For PtMo3 (Pm-3n), the share of Mo replaced by Nb is varied until the lattice parameter a comes within 0.0090 Å of 5.1265 Å, with each setting calculated in GPAW at the PBEsol level. The available settings are limited to 0, 16.7, 50, 83.3 and 100 %, and no runs are possible at other values.

A first calculation at 0 % yields 4.9552 Å. Because the first run was placed at the end of the available range and its value was too low, the search is restricted to the settings on one side. The next run uses 50 %, and 5.0436 Å is obtained.

A straight line through the last two runs reaches the target at about 97 %. The nearest available setting, 100 %, is used next and gives 5.1258 Å. The search therefore ends, the target of 5.1265 Å having been reached within the tolerance after three runs.

A complete record of the runs is given in the following table, ordered as they were performed.

| share replaced (%) | a (Å) |
|---|---|
| 0 | 4.9552 |
| 50 | 5.0436 |
| 100 | 5.1258 |